### Selection of titanium-doped crystals by maximum gap near the Fermi level

The task is to identify which of 12 titanium-doped crystals has a maximum gap near the Fermi level of 0.5 eV, within 0.1 eV. The maximum gap near the Fermi level is calculated for one candidate at a time with r2SCAN in VASP. The candidates and their distance to the site's neighbours, as obtained in earlier calculations, are listed in the table below.

| candidate | crystal structure | defect | mean distance to neighbours (Å) |
|---|---|---|---|
| Sc3AlInN5 | Cm | Ti-doped, cell of 30 atoms | 2.171 |
| SrHfO3 | cubic perovskite | Ti-doped, cell of 40 atoms | 1.987 |
| YSc5N6 | Pmmm | Ti-doped, cell of 24 atoms | 2.176 |
| Sb2O5 | C2/c | Ti-doped, cell of 28 atoms | 1.997 |
| Sc2AlIn3N6 | P3m1 | Ti-doped, cell of 36 atoms | 2.169 |
| YN | rock salt | Ti-doped, cell of 32 atoms | 2.308 |
| SiGeO4 | Cmmm | Ti-doped, cell of 24 atoms | 1.925 |
| AlFeBi2O6 | R3 | Ti-doped, cell of 40 atoms | 2.045 |
| Sr3V2O8 | R-3m | Ti-doped, cell of 26 atoms | 1.803 |
| BiSb3Se6 | – | Ti-doped, sheet, cell of 20 atoms | 2.686 |
| VMnCuO4 | Cmcm | Ti-doped, cell of 28 atoms | 1.834 |
| YSc4N5 | C2/m | Ti-doped, cell of 30 atoms | 2.189 |

Within titanium-doped crystals, earlier results show a smaller maximum gap near the Fermi level for most of those with a larger distance to the site's neighbours. This serves as a guide in choosing among the candidates.

A first calculation, for Ti-doped SrHfO3, gives 3.4 eV. The result lies above the target, so Ti-doped BiSb3Se6 is taken next because of its larger distance to the site's neighbours of 2.686 Å. It gives 0.5 eV. This is the crystal in question, and no further candidates are examined.